Search among 15 crystals that contain yttrium for an effective hole mass of 0.282 mₑ, within 0.060 mₑ. Each effective hole mass is calculated separately, with LDA in SIESTA. The geometries come from an earlier relaxation with PBEsol.

The table lists the minimum direct gap of each candidate. The values come from earlier calculations.

```
candidate  structure  minimum direct gap (eV)
YSc2Ga3N6         Cm                     1.08
Y2TaNbO8        Pnc2                     2.98
Sr2YInSe5     Cmc2_1                     1.20
Y2Se3          P-3m1                     1.48
YGa2BN4           Cm                     1.61
YAlN2           P3m1                     2.49
YAlGa2N4          Pm                     1.88
YInPb2Se5     Cmc2_1                     1.30
YScGaN3         P3m1                     1.69
Ca2YInSe5     Cmc2_1                     1.27
Y4GaN5          R-3m                     1.01
Y2TaNbO8          C2                     3.73
YSc3In2N6       C2/m                     0.62
YSc2InN4       I-4m2                     0.61
Ba2YInSe5     Cmc2_1                     1.01
```

For crystals that contain yttrium, a larger minimum direct gap mostly goes with a larger effective hole mass. We use this to pick the next candidate. The first candidate is Ba2YInSe5. Its effective hole mass comes out at 0.438 mₑ. The result is above the target. So the next pick is YSc3In2N6, with a smaller minimum direct gap of 0.62 eV. It gives 0.482 mₑ. With YSc3In2N6 the result got worse, not better. So the minimum direct gap is not the whole story. The search continues. Since the result is too high, the next candidate has a smaller minimum direct gap. This is YSc2InN4, with 0.61 eV. Its result: 0.320 mₑ. This crystal matches the target 0.282 mₑ. The search stops after three runs.